Searching crystals of space group P3m1 for a given elastic constant C13

The aim is to find, among 10 crystals of space group P3m1, one with an elastic constant C13 of 34 GPa, within 3 GPa. Candidates are calculated one by one with PBEsol in CP2K.

Below is the mean nearest-neighbour distance for each candidate, as found in earlier calculations.

```
candidate  mean nearest-neighbour distance (Å)
LuYO3                                     2.23
Cd4TeSe2S                                 2.63
AlAgTe2                                   2.75
Pb2SbBr                                   3.12
Pb2SbCl                                   3.06
Si5Ge                                     2.37
ScInN2                                    2.11
Si5C                                      2.13
CdPbTe2                                   2.90
Pb2SbI                                    3.18
```

Earlier results for crystals of space group P3m1 suggest that a larger mean nearest-neighbour distance usually comes with a lower elastic constant C13. The search uses this.

LuYO3 comes first. Its elastic constant C13 is 107 GPa. The last result is too high. A larger mean nearest-neighbour distance points to Pb2SbI (3.18 Å), which gives 17 GPa. By a straight line through the two latest results, the target lies near a mean nearest-neighbour distance of 3.00 Å. Pb2SbCl, at 3.06 Å, is nearest and gives 21 GPa. Linear estimate: a mean nearest-neighbour distance of about 2.67 Å. Nearest remaining candidate: Cd4TeSe2S, at 2.63 Å. Result: 36 GPa. The result lies within the tolerance, so this is the crystal being sought.